This section seeks the pressure that brings the volume per atom of HfB2 (P6/mmm) to 9.48 Å³, within 0.03 Å³. The calculations are done with MS2 in GPAW. Only the settings 0, 4, 8, 12 and 16 GPa were available for the runs.

A first run is made at 0 GPa and gives 9.75 Å³.
It is known that pressure lowers the volume per atom. With the present value too high, the next run therefore uses 8 GPa, which yields 9.48 Å³.
With this value inside the tolerance, the search is complete after two runs.